### Finding the share of Se replaced by Te that gives PdPtSe2S2 (single layer) a set band gap

PySCF calculations with RPBE guide the search. The target is a band gap of 1.146 eV for PdPtSe2S2 (single layer), within 0.007 eV. We vary the share of Se replaced by Te. The crystal structures come from an earlier relaxation with PBEsol. Our data set gives results at 0, 25, 50, 75 and 100 % only.

The first run, at 100 %, gives 1.071 eV. With the first run placed at the extreme end of the range and its result too low, the search could only move in one direction. 50 % was therefore tried next, giving 1.149 eV. This meets the target of 1.146 eV. The search ends. An interpolation gives about 51.9 % for exactly 1.146 eV.